Our goal is an elastic constant C12 of 76.0 GPa for InP (zinc blende), within 2.0 GPa, and the setting we can change is the pressure. We find it by running PET-OMAD-S calculations in UPET 0.3.1. It helps to know from the start that runs are possible only at 0, 2, 4 and 6 GPa and at no setting in between.

To start, we run the calculation at 0 GPa. It gives 50.0 GPa. A value that is too low at an extreme setting narrows the search a good deal: only the settings on one side are left. Following this, we move on to 2 GPa. The calculation gives 62.1 GPa. A linear estimate from the last two runs puts the target at about 4.3 GPa. The nearest setting we can use is 4 GPa, which gives 71.5 GPa. That step helped, but the target is still ahead. We continue in the same direction to 6 GPa, which gives 80.0 GPa. The search ends without a matching setting. The target of 76.0 GPa lies between the results for 4 GPa and 6 GPa, which are neighbouring settings, but neither result is within the tolerance. The closer of the two is 6 GPa, with 80.0 GPa. A straight line between the two results would reach the target at about 5.1 GPa.